The density of RbC8 (Fddd) depends on the pressure, and PBE runs in VASP are used to find where it reaches 2.996 g/cm³, within 0.030 g/cm³. The workflow accepts 0, 4, 8 and 16 GPa as settings and no others.

The initial run is made at 8 GPa and gives 2.782 g/cm³.

16 GPa is chosen next because the value is too low and pressure raises the density. The calculation returns 2.993 g/cm³. The result matches the target 2.996 g/cm³ within the tolerance, so no further runs are needed.